To find the thickness of a film with (100) faces for which the ionisation energy of Al3SbAs2 (Imm2) equals 5.27 eV within 0.01 eV, we run a series of PBE calculations in GPAW with local orbitals. Before these calculations, all structures were relaxed with PBEsol. We can run calculations at 4.1, 6.2, 8.3 and 10.3 Å, and at no other settings.

We start at 10.3 Å, which gives 5.01 eV. With the first run already at an end of the range and its value too low, there was just one direction left to go. Moving that way to 6.2 Å gave 5.05 eV. We are heading in the right direction but are not there yet. A run at 4.1 Å, further along, gives 5.27 eV. The result falls within the tolerance, which completes the search in three runs.